We want the pressure that brings the mean nearest-neighbour distance of WMoTe4 (P-6m2) to 2.7303 Å, allowing 0.0010 Å either way. Calculations with rev-vdW-DF2 in Quantum ESPRESSO settle this. The settings we can compute are limited to 0, 1, 2 and 4 GPa.

We start at 0 GPa, which gives 2.7410 Å. The value so far is too high. Since pressure usually brings the atoms closer together, the next setting to try is 2 GPa, which gave 2.7305 Å. This is close enough to the target of 2.7303 Å, and the search ends after two runs.